Selection from crystals of space group P3m1 that contain silver by elastic constant C13

Calculations with r2SCAN (unnamed code) were run on one candidate after the other to find which of 13 crystals of space group P3m1 that contain silver has an elastic constant C13 of 63.8 GPa, with a tolerance of 2.0 GPa.

For reference, the table below lists the formation energy of all candidates, taken from earlier calculations.

| candidate | formation energy (eV/atom) |
|---|---|
| GaCuAg | 0.068 |
| Al2CuAg | 0.002 |
| AlCuAg2 | 0.000 |
| AlCuAgIr | -0.138 |
| TiAlAg | -0.040 |
| CuAgRu | 0.353 |
| Ag2RhIr | 0.167 |
| Cu2AgRu | 0.297 |
| ScAgS2 | -1.453 |
| AgGaS2 | -0.509 |
| Ag2AuSn | 0.104 |
| Cu2AgRh | 0.143 |
| AlCuAg | -0.003 |

Earlier results for crystals of space group P3m1 that contain silver show that those with a higher formation energy mostly have a higher elastic constant C13. This trend guided the choice of candidates. Calculation starts with Ag2AuSn, which gives 68.9 GPa. Too high. A crystal with a lower formation energy is chosen, AlCuAg (-0.003 eV/atom), and gives 73.3 GPa. Contrary to the rule of thumb, the value for AlCuAg lies further from the target, which indicates that the formation energy alone does not decide the outcome. As the value is above the target, TiAlAg is chosen next for its lower formation energy of -0.040 eV/atom, and it gives 65.2 GPa. Hence this crystal is the one being looked for, and no further candidates need to be examined.